Question: at which pressure does the mean nearest-neighbour distance of SrF2 (fluorite) reach 2.478 Å, within 0.006 Å? Answered with PBE calculations in SIESTA. Runs are limited to 0, 3, 6 and 12 GPa.

Initial setting 0 GPa gives 2.539 Å. The value so far is too high. Since pressure usually brings the atoms closer together, the next setting is 3 GPa, which gives 2.505 Å. The last two points put the target near 5.4 GPa on a straight line. Run at 6 GPa, the nearest available, gives 2.476 Å. That lies close enough to the target of 2.478 Å, and the search stops here after three runs.

The full set of runs follows, in order of execution.

<table>
<tr><th>pressure (GPa)</th><th>mean nearest-neighbour distance (Å)</th></tr>
<tr><td>0</td><td>2.539</td></tr>
<tr><td>3</td><td>2.505</td></tr>
<tr><td>6</td><td>2.476</td></tr>
</table>